# Matching a target interlayer binding energy within a set of sheets that contain sulfur

The 12 candidates are sheets that contain sulfur, and the aim is an interlayer binding energy of 0.287 J/m² within 0.010 J/m². Calculations use PET-OMat-S+D3(BJ) in UPET 0.3.1, one candidate per run.

Values of layer spacing from earlier calculations are given for each candidate in the table below.

| candidate | form | layer spacing (Å) |
|---|---|---|
| Bi2Se2S | parallel, Se over Bi | 9.607 |
| HfSeS | turned 180°, Se over Hf | 6.020 |
| PtS2 | parallel, S over Pt | 5.262 |
| Ga2SeS | turned 180°, S over a hollow | 7.773 |
| Bi2S3 | parallel, S over Bi | 9.274 |
| InS | parallel, S over S | 8.779 |
| WTeS | parallel, S over Te | 7.043 |
| GaInSeS | parallel, Se over S | 8.675 |
| MoTeS | parallel, Te over Mo | 6.406 |
| MoS2 | turned 180°, S over a hollow | 6.105 |
| WS2 | turned 180°, S over W | 6.160 |
| ZrS2 | turned 180°, S over S | 6.283 |

Among sheets that contain sulfur, a larger layer spacing has mostly gone with a lower interlayer binding energy in earlier results. The choice is guided by this.

First candidate: MoS2. Result: 0.451 J/m². Since the last value exceeds the target, a candidate with a larger layer spacing is chosen. GaInSeS (8.675 Å) gives 0.189 J/m². Linear estimate: a layer spacing of about 7.714 Å. Nearest remaining candidate: Ga2SeS, at 7.773 Å. Result: 0.281 J/m². This crystal meets the target. The search was completed in three runs.